Using CP2K at the PBE+D3 level, we calculate the band gap of 10 crystals that contain gallium one at a time until a value of 0.454 eV, within 0.080 eV, is found. The geometries used here were obtained from earlier relaxations with PBE.

For each candidate, the mean atomic mass is available in advance and is shown below.

| candidate | structure | mean atomic mass (u) |
|---|---|---|
| Ga2O3 | R-3c | 37 |
| Ga3AlAs4 | P-43m | 67 |
| GaInSbAs | P222_1 | 95 |
| GaInSbP | R3m | 84 |
| GaIn4As3P2 | Imm2 | 82 |
| Al2GaIn2P5 | Pm | 51 |
| GaBP2 | P3m1 | 36 |
| GaInSbAs | Pm | 95 |
| Al3Ga2InN6 | Cm | 35 |
| Ga4C | R-3m | 58 |

Among crystals that contain gallium, previous calculations show that a higher mean atomic mass generally accompanies a smaller band gap. The selection is informed by this correlation.

The first candidate, GaInSbP, gives a band gap of 0.000 eV.

Since the result lies below the target, the next candidate should have a lower mean atomic mass. The choice is Ga3AlAs4 (67 u), giving 0.452 eV.

This crystal therefore meets the criterion of 0.454 eV, and the search concludes after two runs.